# Finding the biaxial strain in the (001) plane that gives TiAlCoPt (Pmmm) a chosen density

For TiAlCoPt (Pmmm), the density should reach 9.84 g/cm³, within 0.01 g/cm³. The biaxial strain in the (001) plane needed is found with PBE in GPAW 26.7.0. Calculations are available only at -2.4, -1.6, -0.8 and 0 %.

At 0 %, the first run gives 9.66 g/cm³.

So far the result is too low, and stretching a crystal usually lowers its density. The search therefore continues with -0.8 %, giving 9.75 g/cm³.

By a straight line through the last two points the target lies at about -1.60 %. The run at -1.6 %, nearest to it, gives 9.83 g/cm³.

That lies close enough to the target of 9.84 g/cm³, and the search stops here.